I searched 10 crystals that contain yttrium for a maximum zone-centre phonon frequency without LO shift of 1019 cm⁻¹, with a tolerance of 30 cm⁻¹, calculating one candidate at a time with PBE in the unnamed plane-wave code.

Here are the candidates with their known mean atomic mass:

```
candidate  structure  mean atomic mass (u)
YIn2BN4       I4/mmm                  48.2
Y2Sc3GaN6       C2/m                  38.9
YSc2AlN4         R3m                  32.7
YTe        rock salt                 108.3
YScGa2N4          Cm                  41.2
Y2HfGeO7          Cm                  49.2
YInO3            R32                  50.3
Y2Si2O7         C2/m                  31.5
LiYTeSe         P3m1                  75.6
YNbO4           Cmmm                  41.0
```

In earlier results for crystals that contain yttrium, the ones with a higher mean atomic mass mostly had a lower maximum zone-centre phonon frequency without LO shift, which is what I used here.

1. For Y2Sc3GaN6, my first candidate, the maximum zone-centre phonon frequency without LO shift is 597 cm⁻¹.
2. The value is too low, so Y2Si2O7 is tried next for its lower mean atomic mass of 31.5 u. It gives 1040 cm⁻¹.

This crystal is the one I was searching for.